### Adjusting the mean nearest-neighbour distance of Ni3Cu3Sn2 (Pmm2) by shear strain between [010] and [001]

The question for Ni3Cu3Sn2 (Pmm2) is at which shear strain between [010] and [001] its mean nearest-neighbour distance reaches 2.623 Å, within 0.001 Å. We answer it with PBE calculations in CP2K 2026.2. The calculations can only be run at the following settings: 0, +1.5, +3 and +4.5 %.

At +1.5 %, the starting point, the result is 2.616 Å. That is too low, and a single run does not show which way to move, so a second run follows at +3 %. It gives 2.609 Å. The linear estimate from the last two runs is about 0.0 %. The nearest available setting is 0 %, and there the value is 2.623 Å. This result is close enough to the target of 2.623 Å, and the search stops after three runs.